This search goes through 11 crystals that contain lanthanum to find one with a formation energy of -0.568 eV/atom within 0.100 eV/atom. Candidates are calculated one by one using PBEsol in the unnamed plane-wave code.

Here are the mean nearest-neighbour distances of the candidates, all from earlier calculations.

| candidate | structure | mean nearest-neighbour distance (Å) |
|---|---|---|
| Ba2LaSbO6 | R-3 | 2.1851 |
| LaLuSc2O6 | I-42m | 2.1095 |
| LaAlO3 | cubic perovskite | 2.0421 |
| La3AlO | Pm-3m | 2.6908 |
| La2MgHfO6 | R3 | 2.1190 |
| La6MgZn | P4/mmm | 3.4427 |
| NaLaZr2O6 | Imm2 | 2.1389 |
| LiLaSi | P6_3/mmc | 2.8076 |
| La2AlFeO6 | Fm-3m | 2.0341 |
| KLaHf2O6 | Amm2 | 2.1777 |
| LiLaNb2O7 | I-4m2 | 2.0061 |

The choice is guided by what earlier results show for crystals that contain lanthanum: where the mean nearest-neighbour distance is larger, the formation energy is mostly higher as well.

1. Our first candidate, La2AlFeO6, gives a formation energy of -2.889 eV/atom.
2. To bring the result up, we choose LiLaSi, whose mean nearest-neighbour distance of 2.8076 Å is larger. Its result is -0.523 eV/atom.

This is the one we were looking for, found after two runs.